# Identifying crystals of four elements with a target effective hole mass

The aim is to identify, from 8 crystals of four elements, a crystal whose effective hole mass equals 0.6 mₑ with a tolerance of 0.1 mₑ. Candidates are calculated one after another with MS2 in VASP. Prior to these calculations, all structures were relaxed using r2SCAN+rVV10. For each candidate, the minimum direct gap is already available from earlier calculations and is reported below.

```
candidate  structure  minimum direct gap (eV)
GeSnSeS       P2_1/m                     1.08
Ge4TeSe2S         Pm                     0.92
Sn4TeSe2S         Pm                     0.82
GeSnPb2F8       P4mm                     3.51
NbSn2BiO6         R3                     2.34
Sr2GeSnF8       P4mm                     3.77
GeBiSbTe4        R3m                     0.57
Pb4TeSe2S         Pm                     0.43
```

For crystals of four elements, earlier data suggest that the effective hole mass is mostly larger where the minimum direct gap is larger, which is used to direct the search. For the first candidate, GeSnSeS, the calculated effective hole mass is 0.3 mₑ. With the value too low, a larger minimum direct gap is sought, and NbSn2BiO6 (2.34 eV) is selected. It returns 0.6 mₑ. This crystal thus satisfies the target, and the search ends after two runs in total.